### Finding the strain along [010] under uniaxial stress at which GaInO3 (Cm) reaches a set transverse strain

We look for the strain along [010] under uniaxial stress that brings the transverse strain of GaInO3 (Cm) to 0.19 %, within 0.04 %, calculating each setting with PET-OMat-S in UPET 0.3.1. The settings available for the runs are -1.5, -0.75, +0.75 and +1.5 %, and no others.

First setting: -1.5 %. Result: 0.38 %. Because a crystal that is stretched in one direction usually shrinks across it and the current value is too high, the next setting to try is +0.75 %. This yields -0.20 %. From the last two runs, a linear estimate points to -0.76 %. Rounding to the nearest available setting, we run at -0.75 % and obtain 0.19 %. This meets the target of 0.19 % within the tolerance. The search is complete.